The task is to find the share of Ge replaced by Si at which the volume per atom of VMoGe4 (Cmme) reaches 14.57 Å³, within 0.08 Å³. We answer it with PBEsol calculations in the unnamed plane-wave code. Calculations are available only at 0, 25, 50, 87.5 and 100 %, so the answer has to be chosen from among these settings.

At 50 %, the first run gives a value of 13.73 Å³. That lies below the target. To learn which way to move, we add a run at 25 %, which gives 14.15 Å³. The direction was right, but the step was too small. Going on to 0 % yields 14.57 Å³. This meets the target of 14.57 Å³ within the tolerance, which ends the search.